Biaxial strain in the (010) plane needed for a given mean nearest-neighbour distance in ZrHfCN (Cm)

This search varies the biaxial strain in the (010) plane for ZrHfCN (Cm). The target is a mean nearest-neighbour distance of 2.3047 Å, give or take 0.0010 Å. The calculations use r2SCAN in VASP 6.6.1. Calculations can be done for 0, +1, +2 and +3 % and for no other setting.

The first run, at 0 %, gives 2.2885 Å. So far the result is too low. Since stretching a crystal usually moves its atoms apart, the next run uses +2 %. The result is 2.3041 Å. This result meets the target. The search stops after two runs.